### Finding the pressure that gives Zn2CdHgS4 (Cm) a chosen lattice parameter a

This record follows a search for the pressure that brings the lattice parameter a of Zn2CdHgS4 (Cm) to 14.84 Å, within 0.02 Å. All runs used PBE in VASP. Keep in mind that runs exist for 0, 1.5, 3 and 6 GPa only.

At 1.5 GPa, the first run gives 14.93 Å. Given that the value is too high and that pressure usually shortens the lattice parameters, the appropriate next setting is 3 GPa. It yields 14.84 Å. The result lies within the tolerance, and no further runs are needed.